For InBi (P4/nmm), we seek the biaxial strain in the (100) plane that brings the mean nearest-neighbour distance to 3.1045 Å, allowing a deviation of 0.0005 Å. The values come from VASP 6.6.1 calculations with PBEsol. Calculations are available at 0, +1.5, +3 and +4.5 % and at no other settings.

At 0 %, the starting point, the result is 3.1128 Å.
Too high a value from the first run, made at the end of the available range, leaves only one direction open. The next run therefore uses +1.5 % and gives 3.1101 Å.
A straight line through the last two runs reaches the target at about +4.6 %. The nearest available setting is +4.5 %, which gives 3.1033 Å.
Since the results at +1.5 % and +4.5 % bracket the target, +3 %, which lies between them, is tried next, giving 3.1058 Å.
Between +3 % and +4.5 %, two adjacent settings, the target of 3.1045 Å is passed, but both results miss it by more than the tolerance. Of these, +4.5 % comes nearest, at 3.1033 Å. Linear interpolation places the target at about +3.8 %.

All runs described above are collected in the following table, in the order in which they were carried out.

| strain (%) | mean nearest-neighbour distance (Å) |
|---|---|
| 0 | 3.1128 |
| 1.5 | 3.1101 |
| 4.5 | 3.1033 |
| 3 | 3.1058 |